Calculations with PBEsol in VASP 6.6.1 are used to determine the pressure at which the volume per atom of TaNiSi2 (I4/mmm) equals 13.105 Å³, within 0.020 Å³. Only a limited set of settings is available for the calculations, namely 0, 2.5, 5 and 7.5 GPa.

First, the calculation is carried out at 0 GPa. The result is 13.265 Å³. The next setting is fixed by the observation that pressure lowers the volume per atom. As the present value is too high, the run is made at 2.5 GPa. It gives 13.104 Å³. The required value, 13.105 Å³, is reproduced within the tolerance, and the search is concluded.